## What number of layers gives MoPI (P6_3mc) the energy above the bulk we are after

At what number of layers does the energy above the bulk of MoPI (P6_3mc) reach 1.307 J/m², to within 0.004 J/m²? Calculations with PBE+D3(BJ) in GPAW answer the question. The calculations can only be run at a fixed set of settings, however: 1, 2, 3 and 5 layers.

The first run, at 1 layer, gives 1.173 J/m². The search began at an extreme setting, and the result came out too low. That leaves settings on one side only. Trying 2 layers next gives 1.295 J/m². That moved in the right direction but fell short, so we go further, to 3 layers, and get 1.296 J/m². The last step went the right way but not far enough, so the next run is at 5 layers, further on. It gives 1.307 J/m². The result is within the tolerance, so the search finishes after four runs.